Problem: at which biaxial strain in the (0001) plane does the in-plane stress of GaInO3 (R32) reach −3.8 GPa, within 0.4 GPa? We answer this with calculations using PBEsol in VASP. Only the settings -1, -0.5, +0.5 and +1 % are available for the calculations.

Step 1: run at −0.5 %. The value is −1.9 GPa.

The value so far is too high. We know that more stretching needs more tensile stress. This tells us which side to search. The next setting is −1 %, and it gives −3.8 GPa.

This lies within the tolerance, so we are done.